Finding the biaxial strain in the (001) plane that brings AlGa2Sb3 (I-4m2) to a chosen mean nearest-neighbour distance

At which biaxial strain in the (001) plane does the mean nearest-neighbour distance of AlGa2Sb3 (I-4m2) reach 2.6338 Å, within 0.0010 Å? Calculations with PBEsol in VASP answer this. Only the settings -3, -2, -1 and 0 % are available for calculation.

Starting at 0 %, we get 2.6528 Å. The current value is too high. It is known that stretching a crystal usually moves its atoms apart, so the search shifts to −1 % and finds 2.6430 Å. A straight line through the last two runs reaches the target at about −1.9 %. The nearest available setting is −2 %, and it gives 2.6335 Å. That is within the tolerance, so the search stops here.